**Screening films with (11-20) faces for a target electron affinity**

The search covers 11 films with (11-20) faces. Sought: an electron affinity of 1.96 eV within 0.08 eV, calculated with BLYP in SIESTA 5.4.2, one candidate per run. Geometries come from an earlier relaxation with PBEsol. Earlier calculations give the following band gap for the candidates.

| candidate | crystal structure | film | band gap (eV) |
|---|---|---|---|
| Li2NbBiO6(11-20) | R-3 | 10.4 Å | 0.88 |
| ScInO3(11-20) | R3c | 10.8 Å | 2.15 |
| ZnTe(11-20) | wurtzite | 6.4 Å | 2.39 |
| Ga3SbAsP(11-20) | P3m1 | 8.1 Å | 0.98 |
| LuYO3(11-20) | P3m1 | 7.2 Å | 2.97 |
| GaInAs2(11-20) | P3m1 | 6.2 Å | 0.89 |
| YAlO3(11-20) | – | 8 Å, O at the surface | 4.17 |
| ScAlN2(11-20) | R-3m | 4.5 Å | 0.19 |
| SnGeSiC(11-20) | R3m | 7.5 Å | 0.19 |
| MgCdSeS(11-20) | P3m1 | 4.2 Å | 2.99 |
| Al4C3(11-20) | R-3m | 5.0 Å | 0.31 |

For films with (11-20) faces, band gap and electron affinity have mostly moved in opposite directions in earlier results: a larger band gap, a smaller electron affinity. Candidates are picked accordingly.

Run 1: ZnTe(11-20). Result 2.69 eV.

The result is too high. The next candidate is MgCdSeS(11-20), with a larger band gap of 2.99 eV. It gives 3.08 eV.

The value for MgCdSeS(11-20) went the wrong way. The band gap is evidently not the only factor. A larger band gap should lower the result. Candidate YAlO3(11-20) (4.17 eV) gives 2.01 eV.

The target was 1.96 eV, and this crystal meets it. Search stopped after three runs.